**Search over share of Hf replaced by Zr for a chosen mean nearest-neighbour distance of Hf3Ti3Al2Ni (Amm2)**

This entry records a search over share of Hf replaced by Zr for Hf3Ti3Al2Ni (Amm2). The target is a mean nearest-neighbour distance of 2.6669 Å, within 0.0004 Å, and each run is a PBEsol calculation in GPAW. The available runs cover 0, 33.3, 66.7 and 100 % and nothing in between.

I start at 0 % and get 2.6582 Å. My first run used a setting at one end of the available range, and the value came out too low. That left only the settings on one side. I ran 66.7 % next, and it gave 2.6659 Å.

Since the last step fell short, I continue to 100 % and get 2.6668 Å. With 2.6668 Å at 100 %, the target is met after three runs.

All runs described above are listed below in the order I made them.

| share replaced (%) | mean nearest-neighbour distance (Å) |
|---|---|
| 0 | 2.6582 |
| 66.7 | 2.6659 |
| 100 | 2.6668 |